# Control of the minimum optical phonon frequency of BaLiP (P-62m) by biaxial strain in the (0001) plane

This search seeks the biaxial strain in the (0001) plane at which the minimum optical phonon frequency of BaLiP (P-62m) equals 69.09 cm⁻¹ within 0.80 cm⁻¹, computed with PBEsol in the unnamed plane-wave code. Calculations are available only at 0, +0.8, +1.6 and +2.4 %.

A first calculation at +1.6 % yields 66.63 cm⁻¹. A second point is needed, as the value is too low and its trend unknown. At +2.4 %, it is 61.87 cm⁻¹. Reversing direction to 0 % yields 74.19 cm⁻¹. Linear estimation puts the target at about +0.99 %. The nearest setting available is +0.8 %, giving 70.73 cm⁻¹. The neighbouring settings +0.8 % and +1.6 % bracket the target of 69.09 cm⁻¹, but neither result is within tolerance. The closest is +0.8 %, with 70.73 cm⁻¹. Linear interpolation between the two reaches the target at about +1.12 %.